**Selection of a crystal by ionisation energy from films with (11-20) faces**

Among 13 films with (11-20) faces, the search looks for an ionisation energy of 3.51 eV, allowing 0.07 eV. Each candidate is calculated separately with WC in SIESTA. Before these calculations, all structures had been relaxed with PBEsol. Each candidate has a band gap from earlier calculations. These are listed below.

| candidate | crystal structure | film | band gap (eV) |
|---|---|---|---|
| AlInO3(11-20) | R3m | 4.9 Å | 1.18 |
| AlGaPN(11-20) | P3m1 | 7.0 Å | 1.11 |
| GaAs(11-20) | wurtzite | 4.0 Å | 1.81 |
| AlGa2P2N(11-20) | P3m1 | 7.3 Å | 1.40 |
| ScAlN2(11-20) | R-3m | 7.6 Å | 0.60 |
| Pb2SeS(11-20) | R-3m | 4.2 Å | 1.66 |
| LiNbO3(11-20) | R3c | 10.3 Å | 3.04 |
| Si2Ge3Sn(11-20) | P3m1 | 8.1 Å, H-capped | 1.23 |
| SnPb4TeSe4(11-20) | R3m | 4.3 Å | 1.36 |
| MgCd4Te2Se3(11-20) | R3m | 8.8 Å | 1.68 |
| ZnCd2Te2Se(11-20) | P3m1 | 8.8 Å | 1.60 |
| Ga5As4P(11-20) | R3m | 4.0 Å | 1.65 |
| In2TeC(11-20) | R3m | 7.9 Å | 0.73 |

The choice of the next candidate follows a trend from earlier results for films with (11-20) faces: where the band gap is larger, the ionisation energy is mostly higher as well.

1. The calculation for AlInO3(11-20) comes first and yields 6.13 eV.
2. Above target, so the next candidate is In2TeC(11-20), with a smaller band gap of 0.73 eV. It gives 4.78 eV.
3. Since the value is above the target, the search moves to a smaller band gap. ScAlN2(11-20), at 0.60 eV, yields 3.50 eV.

This crystal is the one sought, and the search stops after three runs.